Searching crystals of space group Pmm2 for a chosen maximum atomic spin moment

We search 9 crystals of space group Pmm2 for a maximum atomic spin moment of 1.8 μB, within 0.1 μB, calculating one candidate at a time with optB88-vdW in SIESTA. All structures here are relaxed beforehand with PBEsol.

Earlier calculations give the density of states near the Fermi level of each candidate:

| candidate | DOS within 0.2 eV of the Fermi level (states/eV per atom) |
|---|---|
| NiPd2Pt | 1.57 |
| NiPd2Rh | 1.67 |
| Fe2Ni4PtIr | 1.01 |
| Co2NiAg | 1.17 |
| CoNiPd2 | 1.05 |
| Co2AgIr | 1.11 |
| TiCo2Ag | 0.94 |
| MnFe2Ni4Pt | 0.96 |
| Fe2CoNi4Pt | 0.68 |

Among crystals of space group Pmm2, a higher density of states near the Fermi level mostly goes with a smaller maximum atomic spin moment, according to earlier results. This guides our next pick.

For Fe2CoNi4Pt, our first candidate, the maximum atomic spin moment is 2.9 μB.

We need a lower value, so we choose CoNiPd2, with a higher density of states near the Fermi level of 1.05 states/eV per atom. Its result is 1.9 μB.

This is the crystal we are looking for, so the search stops here.